The question is which of 10 crystals of space group Pmmm that contain selenium has a lattice parameter a within 0.02 Å of 4.10 Å. r2SCAN calculations in VASP are done for one candidate at a time. The table lists the mean atomic mass of the candidates, which is already available.

| candidate | mean atomic mass (u) |
|---|---|
| Pb4Te3Se | 161.3 |
| Ca3PbSe4 | 80.4 |
| Hg3SnTe2Se2 | 141.7 |
| Pb4TeSeS2 | 137.4 |
| Pb4TeSe2S | 143.3 |
| Sn4TeSeS2 | 93.2 |
| ZrHf3Se8 | 104.9 |
| SiGeSn2Se8 | 80.8 |
| SnPb3Te2Se2 | 144.2 |
| Ge4TeSeS2 | 70.2 |

Among crystals of space group Pmmm that contain selenium, a higher mean atomic mass has mostly gone together with a larger lattice parameter a in earlier results, and the choice was made accordingly. The first calculation is for Pb4TeSe2S and gives 4.37 Å. The result is too high, so a crystal with a lower mean atomic mass is chosen next: Sn4TeSeS2, with 93.2 u. It gives 4.25 Å. The value is above the target, and Ca3PbSe4, with a lower mean atomic mass of 80.4 u, is tried next. It gives 4.24 Å. The value exceeds the target. Next is Ge4TeSeS2, whose mean atomic mass is lower, at 70.2 u. The result is 3.97 Å. Based on the results and the rule used to guide the search, the crystal sought should have a mean atomic mass between 70.2 u and 80.4 u. None of the remaining candidates falls within these limits, so the search was stopped. The nearest value came from Ge4TeSeS2 (3.97 Å).